# Tuning the mean nearest-neighbour distance of SrTiO3 (cubic perovskite) by biaxial strain in the (110) plane

The goal is a mean nearest-neighbour distance of 2.0816 Å for SrTiO3 (cubic perovskite), within 0.0030 Å. We vary the biaxial strain in the (110) plane and calculate with PBE in VASP. Calculations are available only at -3.6, -2.4, -1.2 and 0 %.

Run one uses 0 % and gives 2.1339 Å.

So far the value is too high. The next setting is -1.2 %, chosen because stretching a crystal usually moves its atoms apart. It gives 2.1160 Å.

A straight line through the last two points meets the target near -3.5 %. We take -3.6 %, the nearest setting, which gives 2.0808 Å.

The tolerance is met, and the search ends here.